Exercise: at which strain along [010] under uniaxial stress does the band gap of AlInBN3 (P2_1) reach 2.335 eV, within 0.006 eV? Calculations with PBE in VASP 6.6.1 answer this. All crystal structures had first been relaxed with PBEsol. The search is restricted to -3.6, -2.4, -1.2 and 0 %, since no other settings can be run.

Start at 0 %: the result is 2.411 eV.

Result of the first run: too high, at the end of the range. Hence the search continues on the one remaining side, with -2.4 %, which gives 2.332 eV.

The result meets the target 2.335 eV within the tolerance, so no further run is needed.